### Finding the biaxial strain in the (001) plane that gives Ga2InN3 (I-4m2) its desired strain normal to the plane

At which biaxial strain in the (001) plane does the strain normal to the plane of Ga2InN3 (I-4m2) reach −2.63 %, within 0.30 %? Calculations with CHGNet 0.3.0 in the chgnet package are used to answer this question. Within this study, a crystal can be computed at -2, -1, +1 and +2 % only.

At −1 %, the starting point, the calculation returns 1.43 %.
It is well established that a crystal that is stretched in a plane usually gets thinner across it. As the current result was too high, the setting +1 % was the sensible next choice, and it returned −1.50 %.
Drawing a straight line through the last two points places the target near +1.8 %. The run is made at +2 %, the nearest possible setting, and returns −2.79 %.
This meets the target within the tolerance, and three runs were needed in all.

The table below lists every run described above, in the order in which the runs were carried out.

```
strain (%)  normal strain (%)
−1                       1.43
1                       −1.50
2                       −2.79
```